I look for the strain along [0001] under uniaxial stress at which the density of TaGe2 (P6_222) comes to 10.91 g/cm³, within 0.01 g/cm³, using PET-OMat-S in UPET. My calculations cover -1.5, 0, +1.5 and +3 % and nothing else.

The run at 0 % comes first and gives 10.97 g/cm³.

The last result was too high. Since stretching a crystal usually lowers its density, the target lies toward +1.5 %, and that run gave 10.91 g/cm³. It meets the target of 10.91 g/cm³ within the tolerance, so I made no further runs.